We have 12 crystals that contain oxygen and want one whose density is 3.709 g/cm³, give or take 0.200 g/cm³. We calculate the density for one candidate after another with r2SCAN in VASP.

We start with what we have, the mean atomic mass of every candidate:

```
candidate                  mean atomic mass (u)
CdAgHCO3 (P-6m2)                             40
TaNbO5 (Pmn2_1)                              51
ScTaPb2O6 (Fm-3m)                            74
Al2SiO5 (Cmcm)                               20
SiS2O6 (P2_1/c)                              21
SrPbO3 (I4/mcm)                              69
VAlO4 (Cmmm)                                 24
Ce2CuO4 (I4/mmm)                             58
K4PbO4 (P-1)                                 48
NaSrTa2O6 (Cmmm)                             57
GaInO3 (cubic perovskite)                    47
LiBiTeO6 (Imma)                              49
```

If we look at earlier results for crystals that contain oxygen, a higher mean atomic mass mostly comes with a higher density. We choose the next candidate with that in mind. The first candidate is VAlO4, which gives 4.247 g/cm³. Too high. We move to a lower mean atomic mass and take Al2SiO5, whose mean atomic mass is 20 u. It gives 3.657 g/cm³. That is the one we want, so we stop the search after two runs.